The aim is to find, among 11 crystals that contain nitrogen, one with an effective electron mass of 0.500 mₑ, within 0.040 mₑ. Candidates are calculated one by one with GFN1-xTB in tblite.

Earlier calculations give the minimum direct gap of each candidate:

\begin{tabular}{lr}
\hline
candidate & minimum direct gap (eV) \\
\hline
B6AsN5 (R32) & 1.35 \\
AlB4As4N (R3m) & 1.14 \\
Si2CN4 (Aea2) & 4.05 \\
B3P2N (P3m1) & 0.37 \\
B3PN2 (I-4m2) & 3.95 \\
B3P2N (Cmc2\_1) & 1.97 \\
GaB3PN3 (Pmm2) & 1.18 \\
B7P2N5 (I-4m2) & 3.66 \\
Si4GeSnN8 (R3m) & 2.85 \\
Si2GeN4 (Cc) & 3.68 \\
B8PN7 (Fmm2) & 2.07 \\
\hline
\end{tabular}

Within crystals that contain nitrogen, earlier results indicate that the effective electron mass is mostly larger where the minimum direct gap is larger. This guides which candidate comes next. First calculated is B8PN7: 0.594 mₑ. This is too high, so the next candidate has a smaller minimum direct gap: B3P2N (Cmc2_1), at 1.97 eV. It gives 0.609 mₑ. Against the rule of thumb, B3P2N (Cmc2_1) lands further from the target. The minimum direct gap alone does not decide the outcome, and the search continues. Since the result lies above the target, GaB3PN3 comes next, with a smaller minimum direct gap of 1.18 eV. Its value is 0.728 mₑ. Contrary to the rule, the result for GaB3PN3 is further from the target. Other factors besides the minimum direct gap play a part, and the search proceeds. Since the result lies above the target, B3P2N (P3m1) comes next, with a smaller minimum direct gap of 0.37 eV. Its value is 0.490 mₑ. With this result, the crystal sought is found after four runs.